Density of states near the Fermi level of HfMoSi (Pnma) as a function of thickness of a film with (100) faces

Target: a density of states near the Fermi level of 0.907 states/eV per atom ± 0.020 states/eV per atom for HfMoSi (Pnma), by adjusting the thickness of a film with (100) faces. Calculations: PBEsol, VASP 6.6.1. Settings available for runs: 3.5, 6.9, 10.4 and 13.8 Å. Intermediate values are not covered.

The first run, at 6.9 Å, gives 0.838 states/eV per atom. The value is too low. With a single point the direction is unclear, so we try 3.5 Å, which gives 0.899 states/eV per atom. That is close enough to the target of 0.907 states/eV per atom, and no further runs are needed.